For Bi2Te3 (single layer), the ionisation energy depends on the biaxial strain in its plane. The aim is to find the setting that gives 5.702 eV within a tolerance of 0.006 eV, and LDA calculations in SIESTA are used for this. The settings at which a calculation may be performed are restricted to 0, +0.75, +1.5 and +2.25 %.

A first run is made at 0 %, and a value of 5.595 eV is obtained. A result that is too low was obtained at the extreme setting used first. Hence only the settings on the remaining side need be considered. With +0.75 %, the value 5.635 eV is found. The linear estimate from the last two runs is about +2.01 %. Since +2.25 % is the nearest available setting, it is chosen, and it gives 5.716 eV. The target is seen to lie between the results at +0.75 % and +2.25 %, so +1.5 %, which lies between them, is tried next. It gives 5.684 eV. The search is ended without success. Although 5.702 eV is bracketed by the results for +1.5 % and +2.25 %, both lie outside the tolerance. The best available setting is +2.25 %, with 5.716 eV, while interpolation suggests that the target would be reached at about +1.92 %.